Calculations with PBEsol, run in Quantum ESPRESSO, are used here to find which of 11 crystals that contain gallium has a formation energy of -1.0914 eV/atom, within a tolerance of 0.0500 eV/atom, testing one candidate at a time.

For each of the candidates, the mean nearest-neighbour distance is known from previous calculations:

```
candidate    structure  mean nearest-neighbour distance (Å)
Ga4AsN3           P3m1                                 2.01
TaGaPb2N4         P4mm                                 2.05
Ga3In3As5P          P1                                 2.47
GaInCu2O4         Imm2                                 1.89
Al4GaSb5          Imm2                                 2.66
Al4GaInN6         P3m1                                 1.91
GaIn4Sb3N2        Imm2                                 2.30
Ga3SbN2             R3                                 2.04
Al2GaIn3Sb6       P31m                                 2.70
LiGaPdF6         P-31c                                 1.95
YScGa2N4            Pm                                 2.00
```

Previous results for crystals that contain gallium point to a pattern. Those with a larger mean nearest-neighbour distance tend to have a higher formation energy, and this pattern steers the search.

The calculation for LiGaPdF6, the first candidate, gives -2.1173 eV/atom.

To bring the value up toward the target, we take GaIn4Sb3N2, with a larger mean nearest-neighbour distance of 2.30 Å. Its result is 0.0734 eV/atom.

Following a straight line through the latest pair of results gives a mean nearest-neighbour distance of about 2.11 Å. At 2.05 Å, TaGaPb2N4 is the closest candidate left, and it gives -0.1751 eV/atom.

Too high, so we move to a smaller mean nearest-neighbour distance. The choice is YScGa2N4, whose mean nearest-neighbour distance is 2.00 Å, and its result is -1.0703 eV/atom.

The value now falls within the accepted range around the target, so this is the crystal the search was after.